The task is to find, among 10 crystals that contain aluminium, a crystal whose formation energy is -2.58 eV/atom within 0.10 eV/atom. We use PBE+D3(BJ) in SIESTA and calculate one candidate after the other. We start from the mean nearest-neighbour distance of each candidate, which earlier calculations provide. The values are collected below.

| candidate | structure | mean nearest-neighbour distance (Å) |
|---|---|---|
| AlGa3Sb4 | Cc | 2.671 |
| Al2In3Bi2As3 | R3m | 2.639 |
| Zn3AlGaN4 | Cc | 1.896 |
| Al8As3P5 | Pm | 2.387 |
| AlInO3 | R-3c | 1.956 |
| RbAlO2 | Pna2_1 | 2.041 |
| Al3InO6 | Cm | 1.835 |
| AlGa2P2N | Imm2 | 2.175 |
| AlAgS2 | P3m1 | 2.408 |
| Al4Sb3As | P-43m | 2.574 |

Earlier results for crystals that contain aluminium show that those with a larger mean nearest-neighbour distance mostly have a higher formation energy. We use this to guide the choice.

Our first run is for Al2In3Bi2As3, which gives -0.06 eV/atom.

That is too high, so the next candidate should have a smaller mean nearest-neighbour distance: Al3InO6, with 1.835 Å. It gives -2.61 eV/atom.

At -2.61 eV/atom, the result for Al3InO6 meets the target of -2.58 eV/atom. In total, two runs were made.